We look for a crystal with an elastic constant C11 of 190.3 GPa, within 20.0 GPa. There are 12 crystals of space group P4/mmm to choose from. Each candidate is calculated on its own, with PBE in the unnamed code. The table below shows the volume per atom for each candidate. These values come from earlier calculations.

```
candidate   volume per atom (Å³)
TaCrC2                     10.32
TiAl                       16.23
TaWC2                      10.84
ZnFe2Co                    11.99
CoSnPF                     17.67
TiAlC2                     10.06
TaVC2                      10.26
SrCaTa2O6                  13.21
CaLa2CdAg4                 25.33
Ba2TiPbO6                  14.67
La2TlCdAg4                 24.15
BaAl4Si3                   21.64
```

For crystals of space group P4/mmm, earlier results show that a larger volume per atom mostly goes with a lower elastic constant C11. We use this to pick the next candidate.

Candidate 1 is BaAl4Si3. We get an elastic constant C11 of 71.4 GPa.

This is too low. So we pick a crystal with a smaller volume per atom: TiAl, with 16.23 Å³. It gives 197.7 GPa.

The search ends here, after two runs. This is the crystal we looked for.